From a set of 13 crystals of space group Cm, a crystal with a Young's modulus of 94.53 GPa is sought, with a tolerance of 5.00 GPa. The Young's modulus is computed for one candidate at a time using PBEsol in the unnamed code.

The mean nearest-neighbour distance of each candidate is known from earlier calculations and is listed below.

```
candidate     mean nearest-neighbour distance (Å)
GaIn4Sb3As2                                2.6502
LuY2ScO6                                   2.1237
Al4In2Sb4AsP                               2.5970
Zn2Cd4Te3Se3                               2.5629
Mg3Be2CdTe6                                2.5795
Ga7AsP6                                    2.3592
Al4SbAs2P                                  2.4372
AlIn5As2P4                                 2.4843
AlGa4InN6                                  1.9416
Li2MgSiSe3S                                2.3005
In7AsP6                                    2.5502
NbGa2SbO8                                  1.8984
Al7AsP6                                    2.3729
```

Earlier results for crystals of space group Cm show that those with a larger mean nearest-neighbour distance mostly have a lower Young's modulus. This relation is used to guide the choice of candidates.

The first candidate is Al4In2Sb4AsP, whose Young's modulus comes out as 68.97 GPa.

Since the result falls short of the target, the next candidate should have a smaller mean nearest-neighbour distance. AlIn5As2P4, at 2.4843 Å, is selected and yields 83.25 GPa.

From the last two results, a linear estimate indicates a mean nearest-neighbour distance of approximately 2.3953 Å. The next candidate is therefore Al7AsP6 (2.3729 Å), with the result 114.26 GPa.

On a linear estimate from the last two results, the target corresponds to a mean nearest-neighbour distance of about 2.4438 Å. The candidate nearest to this is Al4SbAs2P, at 2.4372 Å, and the calculation gives 95.32 GPa.

With this result the search is complete after four runs. The crystal matches 94.53 GPa within the tolerance.